### SiGe7 (Cm): setting the density by adjusting the biaxial strain in the (010) plane

You wanted to know what biaxial strain in the (010) plane brings the density of SiGe7 (Cm) to 5.13 g/cm³, give or take 0.02 g/cm³. I ran r2SCAN calculations in VASP to find out. We can run at -2, -1, 0, +1 and +2 %, but not at anything in between or beyond those.

To begin with I did a run at 0 % and got 4.97 g/cm³. So far the value had come out too low. As stretching a crystal usually lowers its density, the sensible next step was -1 %, and that run gave 5.05 g/cm³. Drawing a straight line through the last two results gives about -2.0 % for the target. The closest setting I could use was -2 %, and there the result was 5.13 g/cm³. That falls within the tolerance, so no further runs were needed.